I search for the biaxial strain in the (001) plane that brings the volume per atom of BaSrTi2O6 (Amm2) to 13.66 Å³ ± 0.06 Å³, calculating with PET-OMat-S in UPET. Runs are available at 0, +1.5, +3 and +4.5 % and at no other settings.

Starting at 0 %, I get 12.93 Å³. My current result is too low, and stretching a crystal usually gives it more volume. I therefore chose +3 % and obtained 13.54 Å³. Right direction, but too short a step. I continue to +4.5 % and get 13.86 Å³. I stop here without a hit. The target, 13.66 Å³, falls between the results for the adjacent settings +3 % and +4.5 %, and neither result is close enough. I record +3 % as the closest, with 13.54 Å³, and a linear estimate of about +3.6 % for the point where 13.66 Å³ would be reached.

For reference, I give the full list of runs in the order in which they were carried out.

| strain (%) | volume per atom (Å³) |
|---|---|
| 0 | 12.93 |
| 3 | 13.54 |
| 4.5 | 13.86 |